**Search over biaxial strain in the (001) plane for a wanted strain normal to the plane of K2Li3GaO4 (P2_1/c)**

For K2Li3GaO4 (P2_1/c), the biaxial strain in the (001) plane was sought at which the strain normal to the plane equalled −0.5 % to within 0.1 %. The runs used PBE in VASP 6.6.1. Runs were possible only at the following settings: -1.6, -0.8, +0.8 and +1.6 %.

Starting at −0.8 %, the calculated value was 0.5 %. At this point the result was too high. It is known that a crystal that is stretched in a plane usually gets thinner across it. The search therefore moved to +0.8 %, which gave −0.5 %. This met the tolerance, and no further runs were needed. In total, two runs were made.